## Screening of crystals of space group R3 for elastic constant C33

Which of 12 crystals of space group R3 has an elastic constant C33 of 331.73 GPa, within 6.00 GPa? The elastic constant C33 is calculated for one candidate at a time with LDA in VASP.

Earlier calculations give the following mean nearest-neighbour distances for the candidates.

```
candidate   mean nearest-neighbour distance (Å)
Li2TaSbO6                                 1.949
MgZnSi2O6                                 1.805
SnPbBi2O6                                 2.167
LaScAlBiO6                                2.011
AlGa2InO6                                 1.917
ScGaIn2O6                                 2.024
ScAlBi2O6                                 2.004
YAl3O6                                    1.892
Sc2AlInO6                                 1.964
ScIn3O6                                   2.086
MgZnGe2O6                                 1.887
ZnCdSn2O6                                 2.046
```

The choice is guided by earlier results for crystals of space group R3, in which the elastic constant C33 is mostly lower where the mean nearest-neighbour distance is larger.

The first calculation, of Li2TaSbO6, yields 299.80 GPa. Since the value is too low, AlGa2InO6 follows, with its smaller mean nearest-neighbour distance of 1.917 Å. The result is 334.86 GPa. This crystal is therefore the one sought, and the search ends.